Among 10 films that contain tellurium, one was sought with a surface energy of 1.463 J/m², within 0.010 J/m². The PET-OMat-S calculations, run in UPET, took one candidate at a time.

Previous calculations supplied the starting point, namely the mean nearest-neighbour distance of each candidate, listed here.

<table>
<tr><th>candidate</th><th>crystal structure</th><th>film</th><th>mean nearest-neighbour distance (Å)</th></tr>
<tr><td>MnCdTe2(11-20)</td><td>P-3m1</td><td>8.5 Å</td><td>2.8631</td></tr>
<tr><td>Ge2TeSe(010)</td><td>Cm</td><td>6.1 Å</td><td>2.5821</td></tr>
<tr><td>PbTe(001)</td><td>rock salt</td><td>12.9 Å</td><td>3.0835</td></tr>
<tr><td>GeSb2Te4(10-11)</td><td>R-3m</td><td>7.5 Å</td><td>2.8575</td></tr>
<tr><td>Pb2TeSe(11-20)</td><td>R-3m</td><td>4.4 Å</td><td>2.9160</td></tr>
<tr><td>CrNiTe2(11-20)</td><td>P-3m1</td><td>8.0 Å</td><td>2.5867</td></tr>
<tr><td>HgTe(110)</td><td>zinc blende</td><td>14.1 Å</td><td>2.8265</td></tr>
<tr><td>Fe2TeO6(001)</td><td>P4_2/mnm</td><td>4.5 Å</td><td>1.9390</td></tr>
<tr><td>MnTe2(001)</td><td>Pa-3</td><td>6.3 Å</td><td>2.6597</td></tr>
<tr><td>Na2Te(110)</td><td>antifluorite</td><td>10.4 Å</td><td>3.0963</td></tr>
</table>

Among films that contain tellurium, a larger mean nearest-neighbour distance had mostly gone together with a lower surface energy in earlier results. The search made use of this. The search began with PbTe(001), which gave 0.102 J/m². Too low, and the search moved to a smaller mean nearest-neighbour distance, choosing Fe2TeO6(001) (1.9390 Å), which gave 1.464 J/m². This was the crystal in question, since its value lay within the tolerance of the target.